Selection of a crystal from crystals that contain phosphorus by its band gap

The search is for a crystal among 10 crystals that contain phosphorus whose band gap is 0.9 eV within 0.1 eV. Calculations with optB88-vdW in SIESTA are done for one candidate at a time. Prior to these calculations, the geometries were relaxed using another method, PBEsol.

Values of mean atomic mass are known in advance for all candidates and are shown below.

| candidate | structure | mean atomic mass (u) |
|---|---|---|
| In5As3P2 | R3m | 86.1 |
| TaNb5AsP5 | Cm | 72.9 |
| Al3Ga2InP6 | Cm | 43.4 |
| K2PNO6 | Pm | 21.9 |
| In4As3P | R3m | 89.4 |
| GaBPN | P3m1 | 31.4 |
| SrZrNi4P4 | C2/m | 53.8 |
| Ga4As3P | R3m | 66.8 |
| Al4As3P | R3m | 45.5 |
| Al3As2P | Cc | 43.6 |

For crystals that contain phosphorus, earlier results show that a higher mean atomic mass mostly goes with a smaller band gap. This was used to guide the choice.

1. Starting with TaNb5AsP5, a value of 0.0 eV is found.
2. This is too low, so a crystal with a lower mean atomic mass is taken next: Al4As3P, with a mean atomic mass of 45.5 u. It gives 1.5 eV.
3. A linear estimate from the last two results places the target near a mean atomic mass of 56.5 u. The closest remaining candidate is SrZrNi4P4, at 53.8 u, which gives 0.0 eV.

The search is concluded without a match. Based on the results so far and the selection rule used, the sought crystal should have a mean atomic mass between 45.5 u and 53.8 u, but none of the untried candidates falls in that range. The closest result, 1.5 eV, was obtained for Al4As3P.